How to find the share of Ta replaced by Fe that gives Ta (bcc) a wanted volume per atom

Here we search for the share of Ta replaced by Fe that gives Ta (bcc) a volume per atom of 16.048 Å³, with a tolerance of 0.300 Å³, by running r2SCAN calculations in GPAW. Runs are available at 0, 25, 50 and 75 % and at no other settings.

To begin, we try 0 %. The result is 18.154 Å³.

The value from the first run, made at the end of the range, is too high. The remaining settings all lie on one side, so 50 % comes next. It yields 14.483 Å³.

From a linear estimate through the last two runs we get about 29 %, so we run at the nearest available setting, 25 %. It gives 15.981 Å³.

This is within the tolerance of the target, so the search ends here after three runs.